Li2S (antifluorite): pressure as controlled by volume per atom

Target: a pressure of -3.4 GPa ± 0.3 GPa for Li2S (antifluorite). The setting varied is volume per atom, and each run is a PBEsol+D3(BJ) calculation in VASP 6.6.1. The available settings are limited to 13.658, 13.942, 14.227, 14.796, 15.067 and 15.498 Å³.

A first calculation at 13.942 Å³ returns 0.9 GPa. The current value is too high, and a smaller volume means a higher pressure. The search therefore continued with 14.796 Å³, which produced -1.8 GPa. Drawing a straight line through the last two results puts the target near 15.30 Å³. At 15.498 Å³, the nearest setting available, the value is -3.5 GPa. The result falls within the tolerance, which completes the search.